The question here is the thickness of a hydrogen-capped film with (10-10) faces at which SiGe3 (P6_3mc) attains an ionisation energy of 5.3 eV, within 0.1 eV, and it is answered by calculations with HSE06@PBE in GPAW 26.7.0. The crystal structures had been relaxed with PBE before these calculations. Runs could be performed at 3.5, 7, 10.4 and 13.9 Å and at no other settings.

The first run, at 10.4 Å, gives 4.8 eV. Too low as it stands, the result leaves the direction open, so the next run is placed at 13.9 Å. It gives 4.7 eV. On the opposite side, at 7 Å, the value becomes 4.9 eV, the previous step having gone the wrong way. Although the last step moved in the right direction, it fell short, and a run further on at 3.5 Å gives 5.3 eV. That result is within the tolerance, and no further runs were needed.